Choosing from crystals of space group P-6m2 by maximum zone-centre phonon frequency without LO shift

Among 14 crystals of space group P-6m2, the aim is one with a maximum zone-centre phonon frequency without LO shift of 308 cm⁻¹, within 20 cm⁻¹. Candidates are calculated one after another with PET-OMat-S in UPET 0.3.1. Earlier calculations already give the bulk modulus of every candidate. They are listed below.

\begin{tabular}{lr}
\hline
candidate & bulk modulus (GPa) \\
\hline
Na6SiTe & 16 \\
Ca2SbBr & 26 \\
V6BiSb & 117 \\
LaAlGa & 63 \\
TaV4N5 & 346 \\
ZrVCo6Ge5 & 176 \\
NiCu11 & 148 \\
Cr4AlPbC2 & 123 \\
InCuSn2 & 55 \\
Na6SiS & 19 \\
TiNb2CN2 & 273 \\
Ta2NbN3 & 317 \\
Ta2Nb3P5 & 191 \\
Hf7V & 106 \\
\hline
\end{tabular}

Earlier results for crystals of space group P-6m2 point to a rule that holds for most of them: a higher bulk modulus goes with a higher maximum zone-centre phonon frequency without LO shift. The candidates were picked on that basis. I started with Na6SiS. Its maximum zone-centre phonon frequency without LO shift comes out as 235 cm⁻¹. Too low. I moved to a higher bulk modulus with LaAlGa (63 GPa), which gives 318 cm⁻¹. That meets the target of 308 cm⁻¹, and the search stops after two runs.